# Matching a target elastic constant C12 in CoSi2 (fluorite) through the pressure

Using PBEsol in VASP 6.6.1, I searched for the pressure at which CoSi2 (fluorite) has an elastic constant C12 of 179.2 GPa, within 0.9 GPa. As for the grid, it covers 0, 1.5, 3 and 4.5 GPa and nothing in between, since no other settings could be run.

The first run, at 1.5 GPa, gives 166.9 GPa. To see which way to go from a value that is too low, a second run at 3 GPa is needed. It gives 172.8 GPa.

Based on a straight line through the previous two runs, about 4.6 GPa should do it. Running at 4.5 GPa, the nearest option, gives 178.7 GPa. With that, the target is met within tolerance and no further runs are needed.